The aim is to find the strain along [111] under uniaxial stress at which the volume per atom of AlN (rock salt) comes to 8.40 Å³, within 0.01 Å³. Calculations with PBEsol+D3 in SIESTA are used for this. Runs can be carried out at the following settings only: -1, 0, +1 and +2 %.

A first run is made at 0 %. It gives 8.25 Å³.

The value obtained is too low. Physically, stretching a crystal usually gives it more volume. The search accordingly proceeds to +2 %, with a result of 8.39 Å³.

The result lies within the tolerance of the target value, so the search is complete after two runs.